Determination of the pressure at which TiO2 (P4_2/mnm) attains a specified mean nearest-neighbour distance

Calculations with PBEsol in SIESTA 5.4.2 are used to establish the pressure that gives TiO2 (P4_2/mnm) a mean nearest-neighbour distance of 1.933 Å, to within 0.001 Å. Only the settings 0, 2.5, 5 and 7.5 GPa can be used for runs.

The first run, at 0 GPa, gives 1.946 Å.
So far the value is too high. It is known that pressure usually brings the atoms closer together, and the search is therefore moved to 5 GPa, where 1.937 Å results.
A straight line through the last two runs reaches the target at about 7.2 GPa. The nearest available setting, 7.5 GPa, gives 1.933 Å.
The tolerance is met, and no further runs are needed. In all, three runs were made.

The calculations referred to above are collected in the table that follows, listed in sequence.

| pressure (GPa) | mean nearest-neighbour distance (Å) |
|---|---|
| 0 | 1.946 |
| 5 | 1.937 |
| 7.5 | 1.933 |